# Ca3VAs2C (P-6m2): setting the maximum atomic spin moment by biaxial strain in the (0001) plane

Target: a maximum atomic spin moment of 1.67 μB for Ca3VAs2C (P-6m2), within 0.01 μB. The setting varied is biaxial strain in the (0001) plane, and each run uses PBEsol in Quantum ESPRESSO 7.5. The choice of setting is confined to 0, +1, +2 and +3 %.

At 0 %, the first result is 1.54 μB. An extreme setting was tried first and gave too low a value. The remaining options all lie on one side, so +2 % comes next: 1.63 μB. From the last two runs, a linear estimate places the target at roughly +2.9 %. The run at +3 %, the nearest setting, yields 1.67 μB. That is close enough to 1.67 μB, and the search finishes here.